**Finding the strain along [100] under uniaxial stress at which Al4CuRu (C2/m) reaches a target uniaxial stress**

We sought the strain along [100] under uniaxial stress at which the uniaxial stress of Al4CuRu (C2/m) reaches 4.22 GPa, within 0.60 GPa, using PBEsol calculations in VASP. Runs can be carried out only at -3, -1.5, +1.5 and +3 %, with no intermediate settings.

We began at +1.5 %, which yields 2.38 GPa. So far the value is too low. It is known that more stretching needs more tensile stress, and the search therefore continues with +3 %, for which we obtain 4.18 GPa. The target is met at +3 %, where we obtain 4.18 GPa, after a total of two runs.